The task is to find the biaxial strain in the (100) plane that brings the in-plane stress of HfTi2NbO8 (Pmmm) to −3.69 GPa within 0.70 GPa. I use PBE in Quantum ESPRESSO for each run. Only the following settings can be computed: -2, -1, +1 and +2 %.

My first calculation is at +1 %, and the result is 3.27 GPa. So far the value is too high. From physics, more stretching needs more tensile stress. I therefore continue with −1 %, and the result is −3.47 GPa. This satisfies the tolerance, so no further run is needed.